**Selecting one of the films that contain magnesium by its ionisation energy**

One at a time, candidates from 15 films that contain magnesium are calculated with LDA in SIESTA 5.4.2, until one shows an ionisation energy of 2.792 eV within 0.060 eV. The geometries come from an earlier relaxation with r2SCAN.

Earlier calculations give the band gap of each candidate, as listed below.

| candidate | crystal structure | film | band gap (eV) |
|---|---|---|---|
| MgHgTe2(11-20) | R3m | 6.9 Å | 1.501 |
| Mg2TaN3(010) | C2/m | 13.9 Å | 0.254 |
| MgCd4Te4S(010) | Cm | 4.6 Å | 2.330 |
| MgZn2Cd3O6(10-10) | P31m | 5.1 Å | 1.389 |
| Mg3HgSe2S2(11-20) | P3m1 | 6.2 Å | 2.203 |
| MgHf2O5(001) | Cmcm | 10.4 Å | 3.790 |
| MgZn2Cd2Te5(11-20) | R3m | 4.5 Å | 2.462 |
| MgTe(001) | rock salt | 9.0 Å | 0.379 |
| MgZn4S5(100) | Imm2 | 5.7 Å | 2.772 |
| MgPb3S4(10-10) | R-3m | 3.5 Å | 0.269 |
| Sr4MgZnN4(100) | Cmmm | 8.1 Å | 0.214 |
| Mg2SeS(110) | P4/mmm | 5.3 Å | 2.719 |
| MgZnCd3Te5(11-20) | R3m | 4.5 Å | 2.361 |
| Mg2Zn2CdTe5(010) | Imm2 | 6.7 Å | 1.930 |
| MgS2(11-20) | R-3m | 21.9 Å | 0.889 |

For films that contain magnesium, earlier results suggest that the ionisation energy is mostly higher where the band gap is larger. The choice of candidates follows this trend.

1. The search starts with MgS2(11-20), whose ionisation energy comes out as 5.169 eV.
2. The result is above the target. The next candidate, Sr4MgZnN4(100), has a smaller band gap of 0.214 eV and gives 2.770 eV.

The search ends with Sr4MgZnN4(100), whose value of 2.770 eV is close enough to 2.792 eV, after two runs.